### A survey of crystals of space group Pbam for a chosen minimum direct gap

Out of 10 crystals of space group Pbam, we look for a crystal whose minimum direct gap comes to 0.8 eV, allowing 0.1 eV. Its minimum direct gap is computed candidate by candidate with r2SCAN in VASP. The volume per atom of every candidate is already known from earlier calculations, as the following table shows.

\begin{tabular}{lr}
\hline
candidate & volume per atom (Å³) \\
\hline
Sr2PbO4 & 15.77 \\
Ca2GeO4 & 11.88 \\
PbZrO3 & 14.39 \\
Nb2Se5 & 30.23 \\
V2O5 & 13.58 \\
Ta2O5 & 17.29 \\
Mg2SiO4 & 8.76 \\
Nb2O5 & 17.14 \\
Ca2HfO4 & 13.11 \\
Nb2Pd3Se8 & 23.38 \\
\hline
\end{tabular}

Earlier results for crystals of space group Pbam show that those with a larger volume per atom mostly have a smaller minimum direct gap. This trend guides the choice of which candidate to try next. Taking Ca2HfO4 first, we obtain 4.4 eV. Being above the target, the result points toward a larger volume per atom, so we calculate Nb2Se5 (30.23 Å³) and find 0.3 eV. Being below the target, the result points toward a smaller volume per atom, so we calculate Nb2Pd3Se8 (23.38 Å³) and find 0.8 eV. This is within the tolerance around the target of 0.8 eV, so the crystal sought has been found.